Which of these 13 crystals that contain magnesium has a shear modulus of 50.8 GPa, to within 2.0 GPa? We find out by calculating candidates one after another with CHGNet 0.3.0 in the chgnet package.

Earlier calculations give the following volume per atom for each candidate.

| candidate | structure | volume per atom (Å³) |
|---|---|---|
| Mg2TaMoO6 | R3 | 11.58 |
| LuMg | CsCl type | 25.97 |
| Mg5CoO6 | P3m1 | 12.30 |
| MgTiO3 | Imma | 10.43 |
| Mg2Ge | antifluorite | 22.09 |
| MgCdW2O8 | P2 | 12.42 |
| Mg2NbO3 | P-3m1 | 10.15 |
| MgCrO3 | cubic perovskite | 10.66 |
| Mg2Cd3Te5 | I-4m2 | 35.47 |
| MgZnCd2O4 | R3m | 14.68 |
| MgZnMo2O8 | P2 | 11.43 |
| Mg2CrSeO8 | Amm2 | 12.67 |
| MgS | wurtzite | 23.14 |

For crystals that contain magnesium, earlier results point to a trend: as the volume per atom goes up, the shear modulus mostly goes down. So a larger volume per atom suggests a lower shear modulus, and we pick accordingly.

Starting with MgZnCd2O4, we get a shear modulus of 24.5 GPa.

Since the value is too low, we try MgTiO3, which has a smaller volume per atom of 10.43 Å³. Result: 87.7 GPa.

Linear estimate from the last two results: a volume per atom of about 12.91 Å³. Among the candidates left, Mg2CrSeO8 is closest (12.67 Å³) and gives 25.8 GPa.

The straight line through the two most recent results hits the target at about 11.77 Å³ in volume per atom. Nearest remaining is Mg2TaMoO6, at 11.58 Å³, giving 50.4 GPa.

This is the crystal we were looking for, so the search stops after four runs.